Among 14 crystals of four elements, one is to be found whose effective hole mass equals 0.57 mₑ within a tolerance of 0.09 mₑ. The candidates are calculated one after another, with LDA in VASP 6.6.1. Earlier calculations provide the band gap for every candidate, as given in the following table.

\begin{tabular}{lr}
\hline
candidate & band gap (eV) \\
\hline
CsRb2TaO8 (I-42m) & 3.37 \\
La2ScGaO6 (R-3) & 4.38 \\
ZrHf2Se2S4 (C2/m) & 0.32 \\
BaHf2PbO6 (I4mm) & 3.42 \\
Zn3BeCd4Te8 (Pm) & 0.98 \\
Al3GaB2N6 (P3m1) & 3.69 \\
Al2Ga3As2P3 (R3m) & 1.14 \\
KTlTeCl6 (F-43m) & 2.13 \\
Sr2HfPbO6 (Amm2) & 1.06 \\
ZrTi2Pb3O9 (Cm) & 1.99 \\
AlGaIn6N8 (P3m1) & 0.45 \\
ZnGe2SnO7 (C2) & 2.07 \\
Zr2TeSO2 (P2\_1) & 1.40 \\
Lu2AlGaO6 (P-6m2) & 2.83 \\
\hline
\end{tabular}

For crystals of four elements, earlier results indicate that the effective hole mass is mostly larger where the band gap is larger. This trend is used in choosing the next candidate.

For Al2Ga3As2P3, taken first, the effective hole mass comes out as 0.22 mₑ. The value lies below the target. A candidate with a larger band gap is therefore needed, and Zr2TeSO2, with 1.40 eV, is calculated, giving 0.58 mₑ. This crystal is therefore the one sought, and the search is ended.